### Among crystals that contain carbon, a crystal with the right longitudinal speed of sound

One of 15 crystals that contain carbon is wanted with a longitudinal speed of sound of 7.70 km/s, within 0.20 km/s. Candidates are calculated one at a time with PET-OMat-S, using UPET. For every candidate, the mean atomic mass is known in advance and given in the following table.

| candidate | mean atomic mass (u) |
|---|---|
| Y2CN (R-3m) | 50.96 |
| Si3Ge2SnPb2C4 (P1) | 67.56 |
| TiSiC2 (Cm) | 24.99 |
| ZrC (rock salt) | 51.62 |
| Ti2NbCN2 (P3m1) | 38.11 |
| ZrVC2 (C2/m) | 41.55 |
| Si4GeC (P3m1) | 32.83 |
| Zr2VCN2 (P3m1) | 45.57 |
| ZrNb3C2N2 (P3m1) | 52.75 |
| La3AlC (Pm-3m) | 91.14 |
| ScNbC2 (R-3m) | 40.47 |
| Si5Sn2C (P-42m) | 48.73 |
| TaVCN (P-6) | 64.48 |
| Si9C (Cm) | 26.48 |
| CrMoTe2C2 (P2/m) | 71.19 |

For crystals that contain carbon, previous calculations show that those with a higher mean atomic mass usually have a lower longitudinal speed of sound, and the search makes use of this trend. The first candidate is ScNbC2, and its longitudinal speed of sound comes out at 8.78 km/s. Since the value is above the target, the search moves to a crystal with a higher mean atomic mass, namely ZrC (51.62 u), which gives 8.05 km/s. A linear estimate places the target at a mean atomic mass of around 56.97 u, so the next candidate is ZrNb3C2N2, whose mean atomic mass is 52.75 u. It gives 7.64 km/s. The result sits close enough to the target to settle the matter, and the search ends with this crystal after three runs.